The volume per atom of Pb2SbBr (P3m1) is to be brought to 38.53 Å³, within 0.03 Å³, by adjusting the biaxial strain in the (0001) plane. Each setting is calculated with r2SCAN using VASP. Calculations are available only at the following settings: -0.75, 0, +0.75 and +1.5 %.

At +0.75 %, the first run yields 38.93 Å³.

It is known that stretching a crystal usually gives it more volume. With the current value too high, the next run therefore uses 0 % and returns 38.73 Å³.

Drawing a straight line through the last two results gives about −0.75 % for the target. The run is made at −0.75 %, the nearest available setting, and yields 38.53 Å³.

That is close enough to 38.53 Å³, and no further runs are made. In total three runs were needed.